### Screening of crystals of space group C2/m by mean nearest-neighbour distance

The task is to find which of 10 crystals of space group C2/m has a mean nearest-neighbour distance of 2.246 Å, within 0.020 Å. The mean nearest-neighbour distance is calculated for one candidate at a time with PBE in the unnamed code. The mean atomic mass of each candidate, known beforehand, is given in the table below.

```
candidate  mean atomic mass (u)
Ti6AlN7                    29.4
HfTa2CrW2                 160.0
Ca4NbAsS8                  41.8
NaLi3C2O6                  13.7
Ca4NbSbS8                  45.1
Zr2NbMoC4                  52.4
Y6AlN7                     47.0
Nb4AlN5                    46.9
Ca4NbPS8                   38.6
ZnCuO2                     40.2
```

Earlier results for crystals of space group C2/m show that those with a higher mean atomic mass mostly have a larger mean nearest-neighbour distance. This trend guides the choice of candidates here.

The first calculation, for ZnCuO2, yielded 2.132 Å.

Too low. Following the rule of thumb, Zr2NbMoC4 was chosen next for its higher mean atomic mass of 52.4 u, and it gave 2.252 Å.

This identifies the crystal in question, and no further candidates were examined.